Calculations with PBEsol in GPAW are used to determine the biaxial strain in the (001) plane at which Ti3PtSi4 (Pm) has a density of 6.386 g/cm³, within 0.006 g/cm³. Because the runs were restricted to -1.6, -0.8, 0, +0.8 and +1.6 %, intermediate settings are not considered here.

The first run, at -1.6 %, gives 6.497 g/cm³. As the result is too high and stretching a crystal usually lowers its density, the search moves to -0.8 %. That run gives 6.470 g/cm³. From a straight line through the latest two points, the target is expected at about +1.69 %. The next run therefore uses +1.6 %, the closest available setting, and yields 6.384 g/cm³. In total three runs were needed, as this result falls within the tolerance.

Listed in the table that follows are all of the runs discussed above, from first to last.

```
strain (%)  density (g/cm³)
-1.6                  6.497
-0.8                  6.470
1.6                   6.384
```